Biaxial strain in the (0001) plane as a means of fixing the band gap of LiScS2 (R-3m)

The question is at which biaxial strain in the (0001) plane the band gap of LiScS2 (R-3m) comes to 1.114 eV to within 0.020 eV. It is answered by calculations with PBEsol in Quantum ESPRESSO 7.5. Calculations can be carried out at the following settings only: -3, -2, -1 and 0 %.

An initial run at 0 % returns 1.332 eV. The first run used an end setting of the range and its result was too high, so only settings on one side remain. The next is -2 %, which gives 1.124 eV. The value is within the tolerance, which ends the search after two runs.